# Finding the strain along [11-20] under uniaxial stress that gives MoS2 (R3m) the volume per atom we want

The question here is at which strain along [11-20] under uniaxial stress the volume per atom of MoS2 (R3m) reaches 16.998 Å³, within 0.010 Å³. We'll answer it with LDA calculations in CP2K. The runs are limited to 0, +0.8, +1.6 and +2.4 %, with nothing in between.

Starting at 0 %, we get 16.833 Å³.

We know that stretching a crystal usually gives it more volume. With the current value too low, the sensible next step is +1.6 %, and that gives 16.965 Å³.

Good direction, so we keep going to +2.4 %, which gives 17.028 Å³.

So the search ends without a match. The settings +1.6 % and +2.4 % sit next to each other and bracket 16.998 Å³, yet both miss the tolerance. The best we have is +2.4 % with 17.028 Å³, and interpolating linearly puts the target at roughly +2.02 %.